The question is which of 9 crystals of space group R3m has a Debye temperature of 291 K, within 7 K. The Debye temperature is calculated for one candidate at a time with PBEsol in the unnamed plane-wave code. Earlier calculations provide the mean nearest-neighbour distance for every candidate. These values are given in the following table.

| candidate | mean nearest-neighbour distance (Å) |
|---|---|
| Sn4TeSeS6 | 2.6165 |
| MgSnAsP | 2.5148 |
| ZnInAsSe | 2.4857 |
| ZnAlSeN | 2.0799 |
| AlCdBiTe | 2.7228 |
| ZnAlPSe | 2.3641 |
| Si3Ge4Pb | 2.4327 |
| Ga4CdBi4S | 2.6372 |
| AlIn4As2P3 | 2.5106 |

Among crystals of space group R3m, earlier results indicate that a larger mean nearest-neighbour distance mostly goes with a lower Debye temperature. The search uses this as a guide.

1. The search starts with MgSnAsP, for which the calculation gives 254 K.
2. As the value is too low, a candidate with a smaller mean nearest-neighbour distance is selected, namely Si3Ge4Pb, with 2.4327 Å. Its result is 288 K.

This satisfies the tolerance, so the crystal is the one sought. The search required two runs in total.